The question was at which share of Al replaced by In the Debye temperature of AlSb (zinc blende) reaches 231.2 K, within 5.0 K. We answered it with PBEsol calculations in VASP 6.6.1. The possible settings were 0, 25, 50, 75 and 100 %, and runs were restricted to these.

Starting at 75 %, we obtained 208.5 K. Because the value was too low and one run gave no direction, we made a second run at 25 %. It came out at 252.8 K. Drawing a straight line through the last two results put the target near 49 %. The closest setting we could use was 50 %. It gave 231.8 K. It lay within the tolerance, and the search stopped there.